A search among arsenic-doped crystals that contain phosphorus for a given gap between filled and empty levels

This search looks among 8 arsenic-doped crystals that contain phosphorus for one with a gap between filled and empty levels of 0.951 eV, within 0.200 eV. Candidates are calculated one by one with r2SCAN in VASP.

Earlier calculations report the distance to the site's neighbours for all candidates. The values are collected in the following table.

\begin{tabular}{lrrr}
\hline
candidate & crystal structure & defect & mean distance to neighbours (Å) \\
\hline
KPTeH2O3 & Cm & As-doped, cell of 32 atoms & 1.737 \\
Na4HgP2 & R-3m & As-doped, cell of 28 atoms & 2.482 \\
LiPF6 & R-3 & As-doped, cell of 32 atoms & 1.739 \\
BPO4 & I-4 & As-doped, cell of 30 atoms & 1.688 \\
Zn2PBr & P3m1 & As-doped, cell of 36 atoms & 2.372 \\
GaAlP2 & R3m & As-doped, cell of 28 atoms & 2.417 \\
In4SbP3 & P-43m & As-doped, cell of 32 atoms & 2.659 \\
AlGaIn4P6 & P3m1 & As-doped, cell of 36 atoms & 2.501 \\
\hline
\end{tabular}

Earlier results for arsenic-doped crystals that contain phosphorus show a trend. Those with a larger distance to the site's neighbours mostly have a smaller gap between filled and empty levels. We use this to guide the choice. The first candidate is As-doped In4SbP3. Its gap between filled and empty levels comes out at 0.302 eV. Too low. A crystal with a smaller distance to the site's neighbours is next. As-doped AlGaIn4P6 has 2.501 Å and gives 1.101 eV. This is the crystal we were looking for. No more candidates are needed.